**The biaxial strain in the (001) plane needed for a given mean nearest-neighbour distance of Cu3Ag3Sn2 (Pmm2)**

Here I looked for the biaxial strain in the (001) plane that gives Cu3Ag3Sn2 (Pmm2) a mean nearest-neighbour distance of 2.757 Å, allowing a deviation of 0.002 Å. All runs used PET-OMAD-S in UPET. Keep in mind that we can only run the calculations at -2, -1, 0, +1 and +2 %, so the answer has to be one of those settings.

A first run at -2 % gives 2.717 Å. The current result is too low, and stretching a crystal usually moves its atoms apart. Putting those two together, the next setting to try was -1 %. It gave 2.735 Å. Drawing a straight line through the last two results puts the target at roughly +0.2 %. The closest setting I could use is 0 %, and it gives 2.745 Å. A linear estimate from the last two runs suggests +1.2 %. I ran the nearest available setting, +1 %, and got 2.756 Å. This result is within the tolerance, which ends the search.

For reference, here is every run in the order it was done.

| strain (%) | mean nearest-neighbour distance (Å) |
|---|---|
| -2 | 2.717 |
| -1 | 2.735 |
| 0 | 2.745 |
| 1 | 2.756 |